**Looking through crystals of three elements for a crystal of the right minimum direct gap**

Out of 9 crystals of three elements, which one has a minimum direct gap of 1.4 eV, to within 0.1 eV? I calculated the candidates one by one with rSCAN in VASP. For the structures themselves, a relaxation with PBEsol was done first, and these calculations start from it. Here is the mean atomic mass of every candidate, which is already available.

| candidate | mean atomic mass (u) |
|---|---|
| LuGa3O6 (Cm) | 48.01 |
| Y2In3N5 (I4/mmm) | 59.23 |
| LuNiSb (half-Heusler) | 118.47 |
| Al2B3N5 (R3m) | 15.64 |
| YTaO4 (P-4m2) | 55.64 |
| CeSnO4 (C2/c) | 53.80 |
| LuVO4 (I4_1/a) | 48.32 |
| HfSnO4 (Cmmm) | 60.20 |
| LaAlO3 (cubic perovskite) | 42.78 |

To choose the next candidate, it helps that for crystals of three elements a higher mean atomic mass has mostly gone with a smaller minimum direct gap in earlier results.

1. I started with YTaO4, whose minimum direct gap comes out as 3.3 eV.
2. Since the result is too high, I moved to a crystal with a higher mean atomic mass, namely LuNiSb (118.47 u), which gives 1.4 eV.

So this is the one, and the search ends after two runs.